## Matching a target band gap within a set of crystals of four elements

The task: find, among 8 crystals of four elements, one with a band gap of 0.39 eV, to within 0.08 eV. Each candidate is calculated separately with r2SCAN+rVV10 in the unnamed plane-wave code. For every candidate, we already know the mean atomic mass:

```
candidate   structure  mean atomic mass (u)
Cs2AgAuCl6     I4/mmm                 78.34
KHCO3          P2_1/c                 16.69
LaTiO2N            P1                 46.56
LaTiO2N          Imma                 46.56
LaTiO2N          Pmma                 46.56
Cu2ZnSnS4       I-42m                 54.93
Ba2CuO2Br        R-3m                 75.02
LaTiO2N          P2_1                 46.56
```

We use a trend from earlier results. In crystals of four elements, the band gap is mostly smaller when the mean atomic mass is higher.

1. First candidate: LaTiO2N (P2_1). Result: 1.53 eV.
2. This is too high. So the next crystal should have a higher mean atomic mass. We take Cu2ZnSnS4, with mean atomic mass 54.93 u. It gives 0.34 eV.

So this is the crystal we were looking for.